## Finding the biaxial strain in the (001) plane that gives Cu3AgBr4 (P-43m) a target mean nearest-neighbour distance

For Cu3AgBr4 (P-43m) we ask which biaxial strain in the (001) plane gives a mean nearest-neighbour distance of 2.5443 Å within 0.0008 Å. The answer comes from a series of GFN1-xTB calculations carried out in tblite 0.8.0. The available settings are -2, -1, 0, +1 and +2 %, and no others can be used for a run.

The starting run at +2 % comes out at 2.5520 Å.
The value so far is too high. Since stretching a crystal usually moves its atoms apart, the next run uses 0 %, which gives 2.5459 Å.
The last step went the right way but not far enough, so we go further, to -1 %. This gives 2.5419 Å.
The settings -1 % and 0 % are neighbours, and 2.5443 Å lies between their results. Since neither is close enough, we report 0 % as the nearest, with 2.5459 Å. A straight line between the two results would give 2.5443 Å at about -0.4 %.

All the runs above appear in the table below, in the order in which they were performed.

| strain (%) | mean nearest-neighbour distance (Å) |
|---|---|
| 2 | 2.5520 |
| 0 | 2.5459 |
| -1 | 2.5419 |